## A search for a set formation energy across crystals of space group Amm2

We calculate the formation energy of 12 crystals of space group Amm2 one by one with MACE-MPA-0 in MACE 0.3.16 until one lands within 0.100 eV/atom of -0.630 eV/atom. Earlier calculations give the mean nearest-neighbour distance of each candidate, as listed below.

| candidate | mean nearest-neighbour distance (Å) |
|---|---|
| TlSn2SbO6 | 2.1310 |
| AlGa3Sb4 | 2.6843 |
| CaTiO3 | 1.9760 |
| BaTiO3 | 2.0700 |
| Ca5ZnO6 | 2.2242 |
| SrTiO3 | 2.0571 |
| K3Ta2NbB2O12 | 1.8607 |
| NiCu4AgSn2 | 2.6792 |
| Au4SiPbSb4 | 2.6693 |
| Cd4SeS3 | 2.5901 |
| Ta2CS | 2.1850 |
| NaBO2 | 1.6064 |

Earlier results for crystals of space group Amm2 show that a larger mean nearest-neighbour distance mostly goes with a higher formation energy. This guides the choice of the next candidate. The search begins with K3Ta2NbB2O12. Its formation energy comes out at -2.746 eV/atom. The value undershoots, so we select Ca5ZnO6, whose mean nearest-neighbour distance of 2.2242 Å is larger. This gives -2.744 eV/atom. To raise the value, we pick a crystal with a larger mean nearest-neighbour distance, AlGa3Sb4 at 2.6843 Å. It gives -0.166 eV/atom. The straight line through the two latest results hits the target near a mean nearest-neighbour distance of 2.6015 Å. Cd4SeS3, at 2.5901 Å, is the nearest remaining choice and returns -0.639 eV/atom. This crystal meets the target of -0.630 eV/atom, so the search ends after four runs.